Pressure as a means to set the density of ZnIn2O4 (Pnma)

The target is a density of 6.706 g/cm³ ± 0.020 g/cm³ for ZnIn2O4 (Pnma). The required pressure is found from PBEsol runs in SIESTA. Calculations are available only at 0, 1.5, 3, 4.5 and 6 GPa.

A first calculation at 0 GPa yields 6.621 g/cm³.

With the value too low, the next step follows from physics: pressure raises the density. Hence 3 GPa, giving 6.790 g/cm³.

From a straight line through the last two points, the target lies near 1.5 GPa. The run at 1.5 GPa, closest to it, yields 6.708 g/cm³.

This is within tolerance of the target, and no further runs are needed.